The question here is at which biaxial strain in the (0001) plane the strain normal to the plane of AlCuAsCl (R3m) reaches 1.55 %, within 0.10 %. We answer it with PET-OMat-S calculations in UPET 0.3.1. The available settings are limited to -2.4, -1.2, +1.2 and +2.4 %.

The first run, at +2.4 %, gives -1.30 %. Our current value is too low, and a crystal that is stretched in a plane usually gets thinner across it. The search therefore moves to -1.2 %, which gives 0.74 %. Drawing a straight line through the last two results, we expect the target near -2.6 %. We take the closest available setting, -2.4 %, and get 1.54 %. This lies within the tolerance around the target of 1.55 %, and the search stops after three runs.